Question for this entry: which of the 10 crystals of space group Cmmm that contain oxygen reaches a Debye temperature of 593.8 K (within 9.0 K)? Each candidate gets its own CHGNet 0.3.0 calculation in the chgnet package.

Here is the mean nearest-neighbour distance of each candidate, as known from earlier work:

\begin{tabular}{lr}
\hline
candidate & mean nearest-neighbour distance (Å) \\
\hline
VCoO4 & 1.89 \\
HfSnO4 & 2.09 \\
NbW2O8 & 1.97 \\
TaRuO4 & 2.02 \\
NbGaSe2O2 & 2.24 \\
W2SnO8 & 1.97 \\
SnSiO4 & 1.85 \\
TaSbO4 & 2.05 \\
VGaO4 & 1.90 \\
Re2MoO9 & 1.90 \\
\hline
\end{tabular}

For crystals of space group Cmmm that contain oxygen, earlier results suggest that when the mean nearest-neighbour distance is larger, the Debye temperature is mostly lower. That guides my next pick.

For VCoO4, the first candidate, the result is 391.6 K. The result is below the target, so I picked SnSiO4, with a smaller mean nearest-neighbour distance of 1.85 Å. Result: 591.5 K. This is within tolerance, so the search ends here after two runs.